Here we search for the strain along [0001] under uniaxial stress at which the band gap of MoS2 (P6_3/mmc) equals 0.92 eV to within 0.01 eV, using rev-vdW-DF2 in VASP. The settings we can compute are limited to 0, +0.75, +1.5 and +2.25 %.

To begin with, we calculate at +0.75 % and get 0.89 eV. We are below the target but do not yet know which way to go, so we also run at 0 %. That gives 0.85 eV. A linear estimate based on the last two runs gives about +1.31 %. The closest available choice is +1.5 %, which yields 0.92 eV. We have our answer: +1.5 %, with a result of 0.92 eV. That took three runs.